The question is at which biaxial strain in the (11-20) plane the in-plane stress of BN (wurtzite) reaches -13.73 GPa, within 2.00 GPa. Calculations with PBE in Quantum ESPRESSO 7.5 answer it. Only the settings -1.6, -0.8, +0.8 and +1.6 % are available for runs.

A first run at -1.6 % gives -17.16 GPa. The current value is too low. It is known that more stretching needs more tensile stress. The next setting is chosen on that basis. The run uses +0.8 %. It gives 7.78 GPa. The target is bracketed by -1.6 % and +0.8 %. A run at -0.8 % follows. It gives -8.34 GPa. The settings -1.6 % and -0.8 % are neighbours in the range. The target of -13.73 GPa lies between their results. Neither result is within the tolerance. The closer one is -1.6 %, with -17.16 GPa. A straight line between the two results reaches the target at about -1.29 %.